Which share of P replaced by Sb gives Al5AsP4 (I-4) a formation energy of -0.220 eV/atom, within 0.020 eV/atom? To find out, we calculate the formation energy with PBE in VASP at several settings. The choice is restricted to 0, 25, 50, 75 and 100 %, since these are the only settings at which a run can be made.

We begin at 75 % and obtain -0.297 eV/atom.

This is too low, and a single run does not tell us which way to go. A second run at 100 % gives -0.222 eV/atom.

That is close enough to the target of -0.220 eV/atom, so we stop.